A series of PET-OMat-S calculations in UPET 0.3.1 was undertaken to establish the biaxial strain in the (001) plane at which the in-plane stress of Cu12Sn3Sb (Pmm2) lies within 0.2 GPa of -0.8 GPa. Runs are possible at -1.5, -0.75, +0.75 and +1.5 % and at no other settings.

The initial run was made at +0.75 % and produced 0.8 GPa. Because more stretching needs more tensile stress, a value that is too high indicates which side of the range to pursue. The run at -1.5 % was chosen on that basis and yields -1.7 GPa. A linear estimate from the last two results places the target at about -0.69 %. The run was made at -0.75 %, the closest setting available, and yielded -0.8 GPa. The search is therefore complete, having required three runs in total.

For reference, all runs reported so far are summarised in the table below, in order of execution.

| strain (%) | in-plane stress (GPa) |
|---|---|
| 0.75 | 0.8 |
| -1.5 | -1.7 |
| -0.75 | -0.8 |